### Dependence of the lattice parameter a of As (Cmce) on pressure

The aim is to find the pressure at which the lattice parameter a of As (Cmce) reaches 3.7371 Å, within 0.0004 Å. This is determined by calculations with PBE+D3(BJ) in VASP 6.6.1. Of all conceivable settings, runs are possible only at 0, 0.5, 1 and 2 GPa.

Starting at 0 GPa gave 3.7456 Å. Because pressure usually shortens the lattice parameters, a result that is too high indicates on which side the next setting lies. 1 GPa was therefore run, giving 3.7416 Å. A linear estimate from the last two results places the target near 2.13 GPa. The closest available setting is 2 GPa, which gave 3.7373 Å. This is within the tolerance of the target, and the search was ended after three runs.